# Matching a wanted Young's modulus within crystals that contain hafnium

The task: find, among 10 crystals that contain hafnium, a crystal whose Young's modulus is 224.63 GPa within 7.00 GPa. We run PET-OMAD-S in UPET 0.3.1, one candidate at a time. Earlier calculations give the formation energy of each candidate. The table below lists them.

| candidate | structure | formation energy (eV/atom) |
|---|---|---|
| ZrHf3P3C | Amm2 | -1.22 |
| ZrHfTi2Si4Ge4 | C222 | -0.56 |
| Zr2HfC2N | P3m1 | -1.35 |
| HfNb2N3 | P4/mmm | -1.44 |
| Hf4AlC3 | P6_3/mmc | -0.88 |
| Hf3Ti2TaN6 | C2/m | -1.80 |
| HfMoSi | P-62m | -0.72 |
| HfCu | R-3m | 0.15 |
| Zr2HfTiSi8 | Amm2 | -0.71 |
| ZrHf3C4 | Pm-3m | -0.99 |

The choice follows a trend seen for crystals that contain hafnium. Earlier results show that a higher formation energy mostly comes with a lower Young's modulus.

First up is Zr2HfC2N, which gives 386.96 GPa. Since that is too high, we choose ZrHfTi2Si4Ge4, with a higher formation energy of -0.56 eV/atom, and obtain 211.03 GPa. A straight line through the last two results puts the target at a formation energy of about -0.62 eV/atom. The nearest remaining candidate is Zr2HfTiSi8, at -0.71 eV/atom, and it gives 225.47 GPa. That is close enough to 224.63 GPa. This crystal is the answer, and the search took three runs.